### NaCl (rock salt): setting the change in volume per atom by pressure

The task: find the pressure at which the change in volume per atom of NaCl (rock salt) comes to -7.605 %, within 1.000 %. The runs use SCAN in VASP. Only a limited set of settings is available. It consists of 2, 4, 6 and 8 GPa.

We start at 6 GPa. The result is -13.648 %. That is too low. One run does not show which way to go. So a second run follows at 4 GPa. It gives -10.346 %. Draw a straight line through the last two results. It hits the target at about 2.3 GPa. We run the nearest setting, 2 GPa, and get -5.428 %. Between 2 GPa and 4 GPa lies the target, -7.605 %. These two settings are neighbours. Yet neither result is within the tolerance. The nearer one is 2 GPa, giving -5.428 %. Drawing a straight line between them, the target is reached at about 2.9 GPa.